The question is which of 12 crystals that contain carbon has a mean nearest-neighbour distance of 2.214 Å, to within 0.020 Å. Candidates are calculated one after the other with PET-OMAD-S in UPET 0.3.1. For each candidate the mean atomic mass is known in advance, as listed below.

```
candidate           mean atomic mass (u)
Ru2TeC (Pmn2_1)                       85
KSeCN (Pbcm)                          36
Hf3Nb3C4 (P3m1)                       86
Zr2CN (C2/m)                          52
ScTaC2 (P4/mmm)                       62
TiNbAl2W2C2 (P3m1)                    73
TiTaNb2C4 (I-4m2)                     58
Sr2CuCBr (P4/mmm)                     66
Ti4AlC3 (P6_3/mmc)                    32
Ag2CO3 (C2/m)                         46
CaMgC4 (Cmmm)                         19
GeC (Cm)                              42
```

For crystals that contain carbon, those with a higher mean atomic mass have mostly shown a larger mean nearest-neighbour distance in earlier results. The choice of the next candidate follows this pattern.

The first candidate is GeC. Its mean nearest-neighbour distance comes out as 1.845 Å.

The value falls short of the target, so the search moves to a higher mean atomic mass. The next candidate, TiNbAl2W2C2, has 73 u. It yields 2.277 Å.

A linear estimate from the last two results places the target near a mean atomic mass of 68 u. The closest remaining candidate is Sr2CuCBr, at 66 u. Its result is 2.501 Å.

With Sr2CuCBr, the value moved away from the target instead of toward it. The mean atomic mass does not account for everything. The search is continued. Since the result is too high, a candidate with a lower mean atomic mass is chosen. Ag2CO3 has a mean atomic mass of 46 u and gives 1.674 Å.

A straight line through the last two results puts the target at a mean atomic mass of about 59 u. Of the remaining candidates, TiTaNb2C4 comes nearest, with 58 u. It gives 2.187 Å.

The last two results define a straight line that meets the target at a mean atomic mass near 59 u. The candidate ScTaC2, with 62 u, comes closest. The calculation gives 2.227 Å.

This is the crystal that was looked for. No further candidate needs to be examined.